This search looks for the biaxial strain in the (001) plane that gives WMoS4 (Pm) an in-plane stress of -1.04 GPa. The tolerance is 0.20 GPa. Each run uses GFN1-xTB in tblite. Settings are fixed in advance. They are -1, -0.5, +0.5 and +1 %, and runs are possible at these only.

A first calculation at +1 % gives 2.07 GPa.

So far the result is too high. Since more stretching needs more tensile stress, the search moves to -0.5 %. That run gives -1.08 GPa.

This lies within the tolerance. The search took two runs.

Interpolation between the runs puts exactly -1.04 GPa at about -0.481 %.